Calculations with PET-OMat-S in UPET 0.3.1 were used to determine at which biaxial strain in the (001) plane the in-plane stress of TiCo (CsCl type) comes to 1.886 GPa, within 0.300 GPa. Runs are available at -1.5, -0.75, +0.75 and +1.5 % and at no other settings, which means the setting in question can only be one of these.

The search begins at +1.5 %, where the result is 3.645 GPa.

It is known that more stretching needs more tensile stress. With the current value too high, this pointed the search toward -0.75 %, and the run there gave -1.555 GPa.

Drawing a straight line through the two most recent points puts the target at roughly +0.74 %, and the run at +0.75 %, the nearest available setting, yields 1.852 GPa.

This lies within the tolerance, so the search ends here after three runs.